At what biaxial strain in the (001) plane does the in-plane stress of CoSi2 (fluorite) reach -1.341 GPa, within 0.200 GPa? Calculations with PBEsol in VASP answer this. For this search, the available settings are -1, -0.5, +0.5 and +1 %. Values in between cannot be calculated.

The first run, at +1 %, gives 2.391 GPa. We know that more stretching needs more tensile stress. The current value is too high. This points to -0.5 % as the next setting. The result is -1.202 GPa. The result matches -1.341 GPa within the tolerance. We stop here.